At which strain along [100] under uniaxial stress does the mean nearest-neighbour distance of B3AsP2 (I-4m2) reach 1.9744 Å, within 0.0007 Å? To answer this, calculations with r2SCAN+D3(BJ) in GPAW are run at several settings. For this question we are restricted to runs at -1, -0.5, 0, +0.5 and +1 %.

Starting at 0 %, we obtain 1.9795 Å. The result up to this point is too high. It is known that stretching a crystal usually moves its atoms apart, so the setting has to be shifted accordingly, and with -1 % the calculation gives 1.9728 Å. Because the target falls between the values found at -1 % and 0 %, we next try -0.5 %, which gives 1.9761 Å. Between the neighbouring settings -1 % and -0.5 % the result passes the target of 1.9744 Å, but neither of them lands within the tolerance. The search therefore stops here, with -1 % as the closest setting at 1.9728 Å. Drawing a straight line between the two results, one would expect to hit the target at about -0.76 %.